### Finding the strain along [010] under uniaxial stress that gives Ge3Sn2Te3S2 (Cm) a chosen band gap

Using r2SCAN in GPAW 26.7.0, we look for the strain along [010] under uniaxial stress that brings the band gap of Ge3Sn2Te3S2 (Cm) to 0.41 eV, within 0.01 eV. Calculations are available at -2.4, -1.6, -0.8 and 0 % and at no other settings.

As a starting point, we take 0 %. The result is 0.62 eV. The first run was made at an extreme setting, and the result was above the target. This leaves settings on one side only. We therefore try -0.8 % next and obtain 0.58 eV. The last step went the right way but not far enough. The next run goes further, to -1.6 %, and gives 0.49 eV. The last two runs define a straight line, which crosses the target at about -2.31 %. At -2.4 %, the nearest available setting, the result is 0.41 eV. That is close enough to 0.41 eV, and no further runs are needed.